Finding a target maximum zone-centre phonon frequency without LO shift among crystals of space group P-3m1

We search among 9 crystals of space group P-3m1 for one with a maximum zone-centre phonon frequency without LO shift of 322 cm⁻¹. A difference of 10 cm⁻¹ is allowed. Each candidate is calculated in turn with rVV10 in the unnamed plane-wave code.

The mean atomic mass is already known for every candidate. The table lists it.

```
candidate  mean atomic mass (u)
Sc2CCl2                    34.6
Sc2Ge2Te5                  97.0
Zr3Se2S4                   62.2
Sc2Ge2O5                   35.0
Ga2Pb2Te5                 132.4
Ca2Bi2Te5                 126.2
Sc2Ge2S5                   43.9
Hf3NbS8                    73.7
Sc2Ge2Se5                  70.0
```

The mean atomic mass helps us here. In earlier results for crystals of space group P-3m1, crystals with a higher mean atomic mass mostly had a lower maximum zone-centre phonon frequency without LO shift.

1. We start with Sc2CCl2. The result is 578 cm⁻¹.
2. The value is above the target. Next comes Sc2Ge2Te5, whose mean atomic mass is higher at 97.0 u. The result is 227 cm⁻¹.
3. Linear estimate puts the mean atomic mass at about 80.1 u, so Hf3NbS8 (73.7 u) is next. It gives 329 cm⁻¹.

It is within the tolerance, so the search ends with this crystal.